For TaSbCl8 (Cmmm), the pressure is varied until the lattice parameter c reaches 7.400 Å within 0.002 Å. Each run is a PET-OMat-S+D3(BJ) calculation in UPET. No values are stored for settings other than 0, 0.5, 1, 1.5 and 2 GPa.

The search opens with a run at 0 GPa, which gives 7.428 Å. It is known that pressure usually shortens the lattice parameters. With the current value too high, the next setting is 0.5 GPa, and it gives 7.427 Å. Moving the same way, only further, the next run is at 1 GPa and gives 7.413 Å. A straight line through the last two runs reaches the target at about 1.46 GPa. The nearest available setting is 1.5 GPa, which gives 7.400 Å. This is within the tolerance, so the search ends here.